Target: a volume per atom of 25.034 Å³ for GaInAsP (I2_12_12_1), within 0.010 Å³. Setting to vary: share of Ga replaced by Al. Each value is calculated with PET-OMat-S in UPET. Runs are possible only at 0, 25, 50, 75 and 100 %.

We start at 25 %. The result is 24.978 Å³. Too low. With one point the direction is unclear. A second run at 50 % gives 24.918 Å³.

The linear estimate from the last two runs is about 2 %. We take 0 %, the closest available setting. The result is 25.040 Å³. This is within the tolerance. The search ends after three runs.

Below are all the runs from above. They appear in the order in which they were made.

```
share replaced (%),volume per atom (Å³)
25,24.978
50,24.918
0,25.040
```